This section describes a search among 10 crystals of space group R-3 for one whose band gap equals 1.145 eV, within 0.100 eV. Each candidate is calculated individually with r2SCAN in VASP. The geometries were taken from an earlier relaxation carried out with PBEsol. The mean atomic mass is already known for each candidate and is listed in the following table.

| candidate | mean atomic mass (u) |
|---|---|
| CuBiC2O6 | 39 |
| CrIn6O12 | 49 |
| TiZnI6 | 109 |
| Mn3RuTe8 | 107 |
| Mn3RuSe8 | 75 |
| LiAsO3 | 26 |
| La2MnFeO6 | 48 |
| MgTiB2O6 | 19 |
| Mn3RuS8 | 44 |
| BaBiO3 | 79 |

Earlier results for crystals of space group R-3 show that those with a higher mean atomic mass mostly have a smaller band gap. This relation is used to guide the choice of candidates. For TiZnI6, the first crystal considered, the calculation gives 0.609 eV. The value lies below the target. The search therefore moves to Mn3RuTe8, whose mean atomic mass of 107 u is lower, and obtains 0.000 eV. Contrary to expectation, the result for Mn3RuTe8 is further from the target. The mean atomic mass alone does not account for the behaviour, and the search continues. Being below the target, this result points to a crystal with a lower mean atomic mass. BaBiO3, whose mean atomic mass is 79 u, gives 0.151 eV. As the result is too low, a candidate with a lower mean atomic mass is taken next. For CrIn6O12 (49 u), the calculation gives 1.079 eV. This crystal is therefore the one sought, and the search ends after four runs.